Search over 11 crystals of space group P4/nmm for a Fermi velocity of 3.616 ×10⁵ m/s, to within 0.100 ×10⁵ m/s. Calculations: WC in FLEUR, one crystal at a time. These calculations use geometries relaxed earlier with PBEsol. Before starting, the mean atomic mass of each crystal is available, as follows.

\begin{tabular}{lr}
\hline
candidate & mean atomic mass (u) \\
\hline
ZrAg & 99.55 \\
FeCo & 57.39 \\
CoCu & 61.24 \\
TiCu & 55.71 \\
TiCd & 80.14 \\
NiCu & 61.12 \\
InBi & 161.90 \\
AlAg & 67.43 \\
FeNi & 57.27 \\
CoRu & 80.00 \\
TiAg & 77.87 \\
\hline
\end{tabular}

For crystals of space group P4/nmm, a higher mean atomic mass has mostly gone with a higher Fermi velocity in earlier results. This guides the choice here.

Began with TiAg and got 3.955 ×10⁵ m/s. Going to a lower mean atomic mass because the value is too high: AlAg, mean atomic mass 67.43 u, result 8.868 ×10⁵ m/s. This went the wrong way. AlAg does not follow the rule, so there is more to it than the mean atomic mass. Search continues. Result above target. Next candidate FeNi, whose mean atomic mass of 57.27 u is lower. It gives 2.978 ×10⁵ m/s. From a linear estimate the target should lie at a mean atomic mass of about 58.37 u. The nearest candidate still untried is FeCo, at 57.39 u, which gives 3.639 ×10⁵ m/s. This is the crystal sought (target 3.616 ×10⁵ m/s). Search stopped after four runs.